Search for the thickness of a film with (100) faces at which MgZnO2 (Pmn2_1) reaches a given minimum direct gap

Task: find the thickness of a film with (100) faces at which the minimum direct gap of MgZnO2 (Pmn2_1) reaches 4.58 eV, within 0.01 eV. Each run calculates the minimum direct gap with PBE0@PBE in GPAW. Geometries were relaxed with PBE in a preceding step. Runs are possible only at 5, 6.6, 8.3 and 9.9 Å.

At 8.3 Å, the first calculation gives 4.63 eV. To find the direction from a result that is too high, a second run is made at 5 Å, giving 4.71 eV. Since the last step led away from the target, the search turns to 9.9 Å, which gives 4.58 eV. This meets the target 4.58 eV within the tolerance. The search ends here, after three runs.